Using VASP 6.6.1 with PBE, we calculate the Debye temperature of 10 crystals of space group R3 that contain oxygen one at a time, until one reaches 568.22 K within 9.00 K. From earlier calculations, the mean nearest-neighbour distance of each candidate is already known. The values are listed below.

| candidate | mean nearest-neighbour distance (Å) |
|---|---|
| Mg2HfGeO6 | 1.98 |
| ScAl2BiO6 | 1.97 |
| LaGa2BiO6 | 2.07 |
| Mg2TiGeO6 | 1.92 |
| AlGa3O6 | 1.93 |
| Mg2ZrGeO6 | 1.98 |
| ScGa2BiO6 | 2.02 |
| Sc2GaInO6 | 2.04 |
| LaLuAl2O6 | 1.99 |
| MgTiGeSnO6 | 2.00 |

To choose among the candidates, we use a trend seen in earlier results for crystals of space group R3 that contain oxygen: those with a larger mean nearest-neighbour distance mostly show a lower Debye temperature.

Our starting candidate is Mg2HfGeO6. Its Debye temperature turns out to be 542.96 K. That lies below the target, so we look for a smaller mean nearest-neighbour distance. The choice is AlGa3O6, whose mean nearest-neighbour distance is 1.93 Å, and the result is 646.86 K. A linear estimate gives a mean nearest-neighbour distance of about 1.97 Å. Among the remaining candidates, ScAl2BiO6 comes closest at 1.97 Å. It gives 565.80 K. This crystal is the one we were looking for, so the search ends here.